Here we look for the biaxial strain in the (100) plane at which the mean nearest-neighbour distance of Mo4SeS7 (Cm) equals 2.3983 Å, within 0.0010 Å, based on PBE+D3(BJ) calculations in GPAW. Runs are available only at the following settings: -1.6, -0.8, 0, +0.8 and +1.6 %.

Starting at 0 %, the calculation gives 2.4087 Å. The value so far is too high. Since stretching a crystal usually moves its atoms apart, the next setting to try is −1.6 %, and it gives 2.3986 Å. At −1.6 % the value is 2.3986 Å, which meets the target of 2.3983 Å. This took two runs in all.